We look for a crystal with a maximum atomic spin moment of 2.63 μB, allowing 0.09 μB, among 14 single layers that contain tellurium. One candidate at a time is calculated with PBEsol in VASP.

Previous calculations provide the mean nearest-neighbour distance of each candidate. They are listed in the table below.

```
candidate,mean nearest-neighbour distance (Å)
HfVTe4,2.75
Mn2AsPTe6,2.53
LaNdTe6,3.14
V2TeSe2,2.52
VSbTe2Se2,2.61
VMoTeS3,2.40
CrSnTe3,2.74
VSbTe3Se,2.64
HfVTe2Se2,2.60
V2Te3S,2.49
ZrVTe2Se2,2.60
VMn2SbTe5,2.81
CrPbTe3,2.76
CrTe2,2.66
```

To choose among the candidates, we use what earlier results for single layers that contain tellurium show: a larger mean nearest-neighbour distance mostly comes with a larger maximum atomic spin moment.

The first candidate is CrSnTe3, with a maximum atomic spin moment of 3.00 μB. The value is too high. A smaller mean nearest-neighbour distance should help, so CrTe2 (2.66 Å) is next. Its result is 2.61 μB. The search ends with this crystal, after two runs.